**Searching crystals of space group P3m1 for a crystal with a target Young's modulus**

This search looks through 10 crystals of space group P3m1 for a Young's modulus of 276 GPa, within 10 GPa. I ran PET-MAD-S 1.6 calculations in UPET for one candidate after another.

The mean nearest-neighbour distance of each candidate is known from earlier calculations and is listed below.

```
candidate   mean nearest-neighbour distance (Å)
NaPdPtSb                                   2.71
MgCdTeSe                                   2.66
Zr3WMo2N6                                  2.23
Si4Ge5Sn3                                  2.48
ZnCdSeS                                    2.44
Ti3Al2WC2                                  2.28
NbSi2C3                                    1.93
Mg5HgTe3S3                                 2.58
Hg4TeS3                                    2.60
SiPb3                                      2.77
```

Earlier results for crystals of space group P3m1 show that those with a larger mean nearest-neighbour distance mostly have a lower Young's modulus. I use this to guide the choice.

My first calculation was for ZnCdSeS. It gave 56 GPa. Since the value falls short of the target, I took NbSi2C3, whose mean nearest-neighbour distance is smaller at 1.93 Å. The result was 286 GPa. This is the crystal the search was meant to find, and no further candidates need checking.